Question: at which share of As replaced by P does the maximum zone-centre vibration frequency of InAs (zinc blende) come to 312 cm⁻¹, within 3 cm⁻¹? I answer it with PET-OMAD-S calculations in UPET. My choice is limited to 0, 25, 50, 75 and 100 %.

Starting point 0 %. Result: 209 cm⁻¹.

I started at one end of the available settings and the value was too low. Every remaining setting lies on one side. With 50 % the value is 306 cm⁻¹.

Closer, not there yet. I continue to 75 % and get 313 cm⁻¹.

That meets the target of 312 cm⁻¹, and I end the search.